Among 13 crystals that contain aluminium, one with a minimum optical phonon frequency of 35 cm⁻¹, within 5 cm⁻¹, is sought. Candidates are calculated one at a time with LDA in SIESTA 5.4.2.

The volume per atom of each candidate is known from earlier calculations:

```
candidate    structure  volume per atom (Å³)
TiAlRh2         P4/mmm                 13.58
TaAl2Cu         P4/mmm                 14.09
AlIn2As3         P-3m1                 20.97
GaAlSb2           C2/m                 22.65
TaAlPb2O6       P4/mmm                 11.84
ScTaAl2As2        F222                 16.35
YAlN2             R-3m                 11.10
MnAlRu2        Heusler                 12.61
AlAg             Fd-3m                 16.26
NaAlTe2          I-42d                 31.50
NaAlS2           I-42d                 21.33
CaLiAlP2          Pmmm                 22.63
Sc2Al3In3N8       Cmm2                 12.87
```

Earlier results for crystals that contain aluminium show that a larger volume per atom mostly goes with a lower minimum optical phonon frequency. This guides the choice among the candidates.

1. Starting with YAlN2 gives 175 cm⁻¹.
2. Too high. Next is GaAlSb2, whose volume per atom is larger at 22.65 Å³, giving 43 cm⁻¹.
3. The result is too high, so NaAlTe2 follows, with a larger volume per atom of 31.50 Å³. It yields 33 cm⁻¹.

This crystal meets the target 35 cm⁻¹ within the tolerance and ends the search after three runs.